# Screening crystals that contain sulfur for a target maximum zone-centre phonon frequency without LO shift

We are given 14 crystals that contain sulfur and wish to find one whose maximum zone-centre phonon frequency without LO shift lies within 40.0 cm⁻¹ of 594.8 cm⁻¹. The maximum zone-centre phonon frequency without LO shift is computed for a single candidate at a time, with PBEsol in Quantum ESPRESSO. We start from the following table, which gives the known mean atomic mass of each candidate.

```
candidate   structure  mean atomic mass (u)
CdS            P6_3mc                 72.23
Mg2Ag2CS         P4mm                 51.40
NaCrS2           R-3m                 34.78
Cs2S         P6_3/mmc                 99.29
Na4Mg2SeS3       Fmm2                 31.57
CdHgS2            R3m                 94.28
Ge2TeS             Cm                 76.23
Zn2SeS            R3m                 60.45
AgHS           Pmc2_1                 46.98
Na4SeS         P4/mmm                 33.83
CaZn2SeS2        Imm2                 52.32
MgSO4            Cmcm                 20.06
Li2AuAsS4       P-42m                 51.75
VCu3S4          P-43m                 46.23
```

We are guided by earlier results for crystals that contain sulfur: within this group, a higher mean atomic mass mostly goes with a lower maximum zone-centre phonon frequency without LO shift. Take AgHS first. Its calculated maximum zone-centre phonon frequency without LO shift is 2474.2 cm⁻¹. That is too high, so we turn to a crystal with a higher mean atomic mass: Cs2S, whose mean atomic mass is 99.29 u. It gives 152.7 cm⁻¹. A linear estimate from the last two results points to a mean atomic mass of roughly 89.33 u. Among those not yet tried, CdHgS2 lies nearest with 94.28 u, and we obtain 290.5 cm⁻¹. From a linear estimate, a mean atomic mass of about 83.22 u should hit the target. Of the remaining crystals, Ge2TeS is closest at 76.23 u, and its result is 208.9 cm⁻¹. Contrary to the rule of thumb, Ge2TeS takes us further from the target. Clearly the mean atomic mass does not settle the matter alone, and we continue. Since the value is too low, we choose Zn2SeS, with a lower mean atomic mass of 60.45 u, and obtain 303.6 cm⁻¹. The result is below the target. The next candidate should have a lower mean atomic mass, and Mg2Ag2CS, at 51.40 u, gives 569.4 cm⁻¹. So this is the crystal we were seeking, and no further candidates need be examined.